Calculations with r2SCAN in the unnamed code were used to determine the biaxial strain in the (0001) plane at which the volume per atom of CuAu5Sn6 (P-3m1) reaches 22.441 Å³, within 0.050 Å³. No settings other than -1.6, -0.8, 0, +0.8 and +1.6 % were considered in the calculations.

At 0 %, the first run yields 22.194 Å³.

The next run used +1.6 %, which gave 22.694 Å³. This setting was chosen on the side indicated by physics, since stretching a crystal usually gives it more volume and the preceding value was too low.

The target is estimated at about +0.79 % by a straight line through the two latest runs. The nearest setting that can be used is +0.8 %, and it gives 22.438 Å³.

The deviation from the target is within the tolerance. The search was therefore closed.